Among 14 crystals that contain lanthanum, the aim is a maximum zone-centre phonon frequency without LO shift of 323.58 cm⁻¹ within 20.00 cm⁻¹. Candidates are calculated one after another with MACE-MPA-0 in MACE.

Earlier calculations give the following values of volume per atom for the candidates.

| candidate | structure | volume per atom (Å³) |
|---|---|---|
| LaAlSnPbO6 | F-43m | 12.469 |
| La2CdSiO6 | P4/mmm | 12.836 |
| LaScTaNbO8 | P2 | 13.179 |
| LaGdSi4 | I-4m2 | 20.354 |
| LaZrN2 | R-3m | 14.710 |
| LaPdSn | half-Heusler | 27.664 |
| KLaTa2O6 | P4/mmm | 13.286 |
| NaLaZr2O6 | Amm2 | 14.599 |
| La2SnPbO6 | R-3 | 16.705 |
| LiLaSn2O6 | Pmm2 | 13.620 |
| LaLu2AlO6 | I4/m | 13.117 |
| La2ScRuO6 | I4/m | 12.976 |
| La8Te3SO8 | P4/mmm | 21.560 |
| La4P2O3 | P-6m2 | 21.774 |

In earlier results for crystals that contain lanthanum, those with a larger volume per atom were mostly the ones with a lower maximum zone-centre phonon frequency without LO shift. This is used to pick the next candidate. A first calculation, for LaAlSnPbO6, yields a maximum zone-centre phonon frequency without LO shift of 750.61 cm⁻¹. With the value above the target, La8Te3SO8 is tried next for its larger volume per atom of 21.560 Å³. The result is 533.12 cm⁻¹. Since the result is too high, the next candidate has a larger volume per atom. LaPdSn, with 27.664 Å³, gives 111.25 cm⁻¹. Too low. Moving to a smaller volume per atom, the next choice is La4P2O3 (21.774 Å³), which yields 445.53 cm⁻¹. In total, four runs were made. The results of those runs and the rule used to choose candidates suggest that the wanted crystal should have a volume per atom from 21.774 Å³ to 27.664 Å³. No candidate left untried lies in that range. The closest result was 445.53 cm⁻¹, for La4P2O3.